Finding the strain along [001] under uniaxial stress that gives Ta4VCN4 (Cm) a chosen transverse strain

Target: a transverse strain of 0.340 % for Ta4VCN4 (Cm), within 0.070 %. The setting to vary is the strain along [001] under uniaxial stress. All runs use r2SCAN in VASP. Settings are fixed in advance. They are -3, -1.5, +1.5 and +3 %, and runs are possible at these only.

A first calculation at +1.5 % gives -0.347 %. The value so far is too low. It is known that a crystal that is stretched in one direction usually shrinks across it. The next setting is therefore -3 %. It gives 0.780 %. The last two runs define a straight line. It meets the target near -1.2 %. The run is made at -1.5 %, the nearest setting, and gives 0.375 %. This lies within the tolerance. The search took three runs.